Which of 13 crystals of four elements has a mean nearest-neighbour distance of 2.997 Å within 0.040 Å? To answer this, candidates were calculated one after another using rev-vdW-DF2 as implemented in VASP. The candidates and their known mean atomic mass are as follows.

\begin{tabular}{lr}
\hline
candidate & mean atomic mass (u) \\
\hline
Cd2Si2As3Cl3 (Cm) & 61.2 \\
InSnSbTe4 (R3m) & 123.7 \\
VInP2Cl2 (Pm) & 49.8 \\
ScGeSb3Te7 (P3m1) & 114.7 \\
TiSi5SnC5 (P3m1) & 30.6 \\
PbSb2Te2S2 (R3m) & 110.0 \\
AlCoBi2O6 (Pmm2) & 60.0 \\
K2CdI2F2 (P4/mmm) & 68.9 \\
Li2MgZnF6 (P4/mmm) & 21.8 \\
GeSnTeS (Amm2) & 87.8 \\
TiNbW2Se8 (Pmm2) & 95.0 \\
WMoTe2S2 (P-6m2) & 99.9 \\
GeSnSb8Se14 (P2/m) & 94.6 \\
\hline
\end{tabular}

The choice of the next candidate draws on earlier results for crystals of four elements, in which a higher mean atomic mass was mostly accompanied by a larger mean nearest-neighbour distance.

For GeSnSb8Se14, taken first, the result is 2.843 Å.

The value lies below the target. The next candidate, PbSb2Te2S2, has a higher mean atomic mass of 110.0 u and yields 2.909 Å.

The result is under the target, so we moved to ScGeSb3Te7, a crystal with a higher mean atomic mass (114.7 u). Its value is 2.978 Å.

This crystal is therefore the one sought, and the search ends here.